### Searching crystals that contain aluminium for a given elastic constant C12

Target: an elastic constant C12 of 143 GPa, within 6 GPa. Candidates: 13 crystals that contain aluminium. Each is calculated in turn with MACE-MPA-0 in MACE.

Earlier calculations give the volume per atom of each candidate:

| candidate | structure | volume per atom (Å³) |
|---|---|---|
| LaAl6 | P4/nbm | 20.421 |
| AlInAs2 | R3m | 26.285 |
| Ti3Ta3Al2C4 | P-3m1 | 12.918 |
| AlCu2W | Heusler | 13.416 |
| AlGa2BAs2N2 | P3m1 | 14.904 |
| Al2In4PN5 | P3m1 | 15.717 |
| AlGa2BN4 | P3m1 | 9.971 |
| Al5CoW2 | P4/mmm | 14.219 |
| Al2GaSbP2 | P3m1 | 23.408 |
| Nb3AlCuMo3 | R3 | 16.072 |
| CrAlMoC | P6_3mc | 12.157 |
| Al3P2N | P3m1 | 17.169 |
| CaAlCuSb2 | P3m1 | 26.495 |

In earlier results for crystals that contain aluminium, volume per atom and elastic constant C12 mostly move in opposite directions. A candidate with a larger volume per atom is therefore expected to have a lower elastic constant C12. Starting with LaAl6 gives 35 GPa. Since the value is too low, CrAlMoC is tried next for its smaller volume per atom of 12.157 Å³. It gives 109 GPa. Too low. Next comes AlGa2BN4, with a smaller volume per atom of 9.971 Å³. Result: 238 GPa. The search ends here without a match. Going by the results so far and the search rule, the wanted crystal should have a volume per atom between 9.971 Å³ and 12.157 Å³. None of the untried candidates falls in that range. The closest result was that of CrAlMoC, at 109 GPa.